One of 15 crystals that contain gallium is to be found whose mean nearest-neighbour distance is 1.9464 Å, to within 0.0400 Å. LDA calculations in CP2K 2026.2 treat one candidate at a time. The mean atomic mass of each candidate is already known:

| candidate | mean atomic mass (u) |
|---|---|
| Ga2B2AsN3 (Pmm2) | 34.75 |
| GaAlP2 (P3m1) | 39.66 |
| Ga4Sb3As (P-43m) | 89.89 |
| Sc2AlGa3N6 (P2/m) | 34.18 |
| Al2GaInS6 (R3) | 43.09 |
| GaP (rock salt) | 50.35 |
| GaIn2N3 (P3m1) | 56.90 |
| Ga6InSb5P2 (R3m) | 85.99 |
| Ga2In2Sb3As (Pm) | 101.16 |
| MgAlGaO4 (Imma) | 26.43 |
| GaInTeSe (Ima2) | 97.78 |
| GaAlSb2 (Pmn2_1) | 85.06 |
| Al2GaB3N6 (P31m) | 20.01 |
| AlGaAsN (P3m1) | 46.41 |
| Al2Ga2AsPN2 (P2) | 40.91 |

For crystals that contain gallium, a higher mean atomic mass has mostly gone with a larger mean nearest-neighbour distance in earlier results, and the choice follows this.

1. Starting with GaIn2N3, the calculation gives 2.0366 Å.
2. To lower the result, the next crystal has a lower mean atomic mass: GaP, 50.35 u, giving 2.5315 Å.
3. Against the rule of thumb, the result for GaP lies further from the target. Mean atomic mass alone does not decide the outcome, and the search goes on. To lower the result, the next crystal has a lower mean atomic mass: MgAlGaO4, 26.43 u, giving 1.9256 Å.

This crystal meets the target 1.9464 Å, and the search ends.